The aim is to find the biaxial strain in the (001) plane for which WMoSe2S2 (Pm) has a density of 7.10 g/cm³, to within 0.03 g/cm³. Calculations with r2SCAN+D3(BJ), carried out in VASP, serve this purpose. Only the settings -3, -1.5, 0, +1.5 and +3 % are accessible to calculation.

An initial calculation at 0 % yields 7.25 g/cm³. The result so far is too high. The relation that stretching a crystal usually lowers its density determines the side on which the search continues, and the calculation at +3 % yields 6.95 g/cm³. Drawing a straight line through the two most recent runs gives an estimate of about +1.5 %. Of the available settings, +1.5 % lies nearest, and the run there gives 7.10 g/cm³. With this result the target of 7.10 g/cm³ is met within the tolerance, and the search is complete.